A series of r2SCAN calculations with the unnamed code was used to identify the biaxial strain in the (001) plane at which the density of MgPb2TeO6 (Fm-3m) comes to 8.713 g/cm³, within 0.010 g/cm³. Calculations are available only at the following settings: -0.75, 0, +0.75 and +1.5 %.

At 0 %, the calculation gives 8.640 g/cm³. Because stretching a crystal usually lowers its density, a value that is too low indicates on which side the target lies. The next run was therefore made at -0.75 % and yielded 8.714 g/cm³.

This agrees with the target of 8.713 g/cm³ within the tolerance, and the search ends after two runs. Interpolated between the runs, exactly 8.713 g/cm³ would be attained at roughly -0.740 %.